## Crystals that contain phosphorus: screening by bulk modulus

The bulk modulus of 14 crystals that contain phosphorus is calculated one candidate at a time, with PBE+D3(BJ) in CP2K 2026.2, until one comes within 1 GPa of 57 GPa. The formation energy of each candidate, known from earlier calculations, is listed in the following table.

| candidate | structure | formation energy (eV/atom) |
|---|---|---|
| InP | zinc blende | -0.2302 |
| In4SbP3 | P-43m | -0.1004 |
| In4Sb2AsP | P-42m | -0.0875 |
| Sn4AsP3 | Pm-3m | -0.0633 |
| InP | wurtzite | -0.1957 |
| Ga4As3P | P-43m | -0.3436 |
| Al4AsP3 | R3m | -0.5586 |
| GaInSbP | Pmm2 | -0.1222 |
| AlInAsP | Pmm2 | -0.3359 |
| Al2AsP | R3m | -0.5227 |
| Al2PN | Pmn2_1 | -0.8105 |
| In4SbAs2P | I-4 | -0.1376 |
| Al3As2P | I-4m2 | -0.4918 |
| AlGaInP3 | Imm2 | -0.3949 |

Previous results for crystals that contain phosphorus show formation energy and bulk modulus varying in opposite directions in most cases, those with a higher formation energy having a lower bulk modulus. This was used to direct the search.

The first candidate is AlGaInP3, with a calculated bulk modulus of 78 GPa.

To lower the result, a candidate with a higher formation energy is selected: GaInSbP (-0.1222 eV/atom), giving 57 GPa.

As the result lies within the tolerance, the search ended with this crystal.